The goal is a density of 5.77 g/cm³ for Sr2TiRuO6 (P4/mmm), within 0.01 g/cm³. We vary the biaxial strain in the (110) plane and calculate each setting with r2SCAN in VASP. We pick the answer from -3, -2, -1 and 0 %, because those are the only settings we can run.

The first run, at -3 %, gives 5.99 g/cm³.

With the value too high, we turn to -2 %, because stretching a crystal usually lowers its density. This run gives 5.92 g/cm³.

Fitting a straight line to the last two runs puts the target near +0.1 %. We take 0 %, the closest setting, which yields 5.77 g/cm³.

This lies within the tolerance, so the search stops here after three runs.